We look for the biaxial strain in the (001) plane at which Li2GeO3 (Cmc2_1) has a density of 3.463 g/cm³, within 0.006 g/cm³. The runs use rigid-ion Morse in LAMMPS. Only the following settings are available for calculation: -2.4, -1.6, -0.8 and 0 %.

A first calculation at 0 % returns 3.386 g/cm³. The last result is too low, and stretching a crystal usually lowers its density. Accordingly, -1.6 % is tried next. It yields 3.459 g/cm³. This meets the target 3.463 g/cm³ within the tolerance. The search ends, having taken two runs.